**GaAl3N4 (Pm): finding the biaxial strain in the (010) plane that gives the wanted volume per atom**

Here the goal is a volume per atom of 10.35 Å³ for GaAl3N4 (Pm), within 0.03 Å³, and the setting to vary is biaxial strain in the (010) plane. All runs use r2SCAN in the unnamed plane-wave code. Keep in mind that calculations could only be done for -2, -1, 0, +1 and +2 %.

At 0 %, the first calculation comes out at 10.65 Å³. Given that stretching a crystal usually gives it more volume and that the result is too high, -2 % is next. That run returned 10.36 Å³. That matches 10.35 Å³ within tolerance, so the search is done.